Matching a wanted effective electron mass within crystals that contain magnesium

Which of 9 crystals that contain magnesium has an effective electron mass of 0.377 mₑ, within 0.010 mₑ? I worked through them one at a time with PBE calculations in VASP 6.6.1. The table below lists the band gap of every candidate, as known from earlier calculations.

```
candidate,structure,band gap (eV)
Mg3SiO5,P4/nmm,3.808
Ba2MgB6O12,R-3,5.203
Mg4ZnO5,Immm,3.089
Mg4PBr5,P-62m,1.877
MgZn7O8,Pm,0.966
Mg2Cd3TeSe4,Cm,1.038
Mg2Cd3Hg3Te8,P222,0.387
Li2MgNb2O7,I4/mmm,1.525
MgCd3O4,P-43m,0.459
```

For crystals that contain magnesium, earlier results show that those with a larger band gap mostly have a larger effective electron mass, so I used that to guide the choice. The first run, on Mg4PBr5, gives 0.265 mₑ. That is too low. The next candidate has a larger band gap. It is Mg4ZnO5, at 3.089 eV, and it gives 0.323 mₑ. Fitting a straight line to the last two results, the target should be at a band gap of roughly 4.217 eV. The closest remaining candidate is Mg3SiO5 (3.808 eV), which gives 0.373 mₑ. So this crystal is the answer, after three runs.